**Finding a crystal with a given longitudinal speed of sound among crystals of two elements**

The task is to find, among 14 crystals of two elements, a crystal with a longitudinal speed of sound of 3.7 km/s. The tolerance is 0.2 km/s. The calculations use PBEsol in the unnamed code, one candidate at a time.

Earlier calculations give the volume per atom of each candidate. The table lists them.

```
candidate    structure  volume per atom (Å³)
Nb3W             Fm-3m                16.934
V2O5              Pmmn                12.709
Fe3Si            Pm-3n                10.953
GeTe               R3m                26.189
Pt5Rh           P4/mmm                14.777
SrPd5           P6/mmm                18.074
ScN        zinc blende                14.183
Ta2Nb        CdI2 type                17.625
TiAl3           I4/mmm                15.565
CuIr           WC type                13.015
BaSe3           P4/mbm                25.888
Al6Ru              R-3                14.895
YCu          CsCl type                20.081
GaCo         CsCl type                11.451
```

Within crystals of two elements, crystals with a larger volume per atom mostly show a lower longitudinal speed of sound. This comes from earlier results. It guides which candidate we try.

First, TiAl3 is calculated. Its longitudinal speed of sound is 8.3 km/s. The result is too high. The search moves to a larger volume per atom. The next candidate is GeTe, at 26.189 Å³. It yields 3.7 km/s. The value meets the target of 3.7 km/s. The search ends with this crystal.